At which biaxial strain in the (001) plane does the density of Al2CuAgSe4 (I-4) come to 4.95 g/cm³, within 0.01 g/cm³? MACE-MPA-0+D3(BJ) calculations in MACE 0.3.16 were used to find out. Runs were restricted to -2, -1, 0, +1 and +2 %.

A first calculation at 0 % returned 4.92 g/cm³. The last result was too low. The next setting, -2 %, was chosen on the side indicated by the fact that stretching a crystal usually lowers its density. It gave 4.98 g/cm³. A linear estimate from the last two results put the target at about -1.0 %. The run was made at -1 %, the closest setting, and gave 4.95 g/cm³. The tolerance was met, and the search ended here.